The goal was to find, among 8 crystals of space group I-42m that contain sulfur, a crystal with an electronic permittivity of 5.4, give or take 0.1. Candidates were calculated one by one with r2SCAN in the unnamed code. Earlier calculations had already given the band gap of each candidate, as listed below.

| candidate | band gap (eV) |
|---|---|
| Mg2InAgS4 | 2.22 |
| BeCd3S4 | 2.15 |
| K2NaSbS4 | 2.66 |
| Be2AlCuS4 | 2.65 |
| Be2InCuS4 | 2.06 |
| Zn2GaAgS4 | 2.03 |
| Al2CuAgS4 | 1.82 |
| Mg2ZnHgS4 | 2.19 |

Previous calculations on crystals of space group I-42m that contain sulfur had shown a tendency for the electronic permittivity to be lower when the band gap was larger. That tendency guided which candidate came next.

1. The search began with Mg2ZnHgS4, which gave 5.1.
2. The result fell short, so a crystal with a smaller band gap came next. Zn2GaAgS4, at 2.03 eV, gave 5.9.
3. Fitting a straight line to the two latest results gave a band gap of about 2.13 eV. The nearest remaining candidate, BeCd3S4 with 2.15 eV, yielded 5.4.

The match was close enough to 5.4, and the search among the crystals ended with this one.